**Tuning the density of PtSi4 (Ccce) by pressure**

At which pressure does the density of PtSi4 (Ccce) reach 6.974 g/cm³, within 0.020 g/cm³? Calculations with PET-OMAD-S in UPET answer the question. Calculations are available only at 0, 2.5, 5 and 7.5 GPa.

At 2.5 GPa, the first calculation gives 6.862 g/cm³. The value found up to this point is too low. Pressure raises the density, so the search moves to 5 GPa, where the result is 6.970 g/cm³. That is close enough to the target of 6.974 g/cm³, and the search stops here.